Screening crystals of space group Pm-3m for a chosen Debye temperature

Among 14 crystals of space group Pm-3m, we are looking for one with a Debye temperature of 198.10 K, within 20.00 K. We compute the Debye temperature for one crystal after another, using LDA in Quantum ESPRESSO. We don't have to calculate the mean atomic mass. It is already known for all candidates:

| candidate | mean atomic mass (u) |
|---|---|
| Sc3AlPb | 73.81 |
| Ba3CdO4 | 73.55 |
| Ca4SeO3 | 35.91 |
| Sc3PbS4 | 58.79 |
| Mg3ZnO4 | 25.29 |
| Li4H3I | 19.71 |
| La4AsP3 | 90.44 |
| Hf4CN3 | 96.00 |
| Y4AsP3 | 65.43 |
| SnPb3Te4 | 156.34 |
| Ti4C3N | 30.19 |
| BaCd3F8 | 52.21 |
| LaB6 | 29.11 |
| SrSn3Te4 | 119.27 |

For crystals of space group Pm-3m, earlier results suggest that a higher mean atomic mass mostly goes with a lower Debye temperature. That tells us which candidate to try.

We start with Hf4CN3, and its Debye temperature comes out as 544.56 K. The result exceeds the target. The next choice, SnPb3Te4, has a higher mean atomic mass of 156.34 u and gives 201.40 K. That settles it: this is the crystal we were looking for, found after two runs.